At which biaxial strain in the (100) plane does the band gap of LaYV2O8 (I-4) come to 3.13 eV? The tolerance is 0.01 eV. Runs are done with r2SCAN in the unnamed code. The available settings are -3, -2, -1 and 0 %. No others can be run.

First setting −2 %. The value comes out as 3.17 eV.

The value lies above the target. A second run at −3 % should show the direction. It gives 3.13 eV.

This is close enough. The search is complete after two runs.